### On the share of Al replaced by Sc required for a given lattice parameter c of GaAlP2 (P-4m2)

At what share of Al replaced by Sc does the lattice parameter c of GaAlP2 (P-4m2) reach 11.207 Å, to within 0.040 Å? This question is addressed here by calculations with PBEsol in VASP 6.6.1. The set of settings at which calculations were possible is limited to 0, 25, 50, 75 and 100 %.

A first run is made at 100 %, giving 11.681 Å. A value that is too high at an extreme setting leaves only one direction open. Accordingly, 50 % was examined next, and it gave 11.185 Å. This lies within the tolerance around the target of 11.207 Å, and the search ends after two runs. The runs, when interpolated, suggest that the value would equal 11.207 Å exactly at about 52.2 %.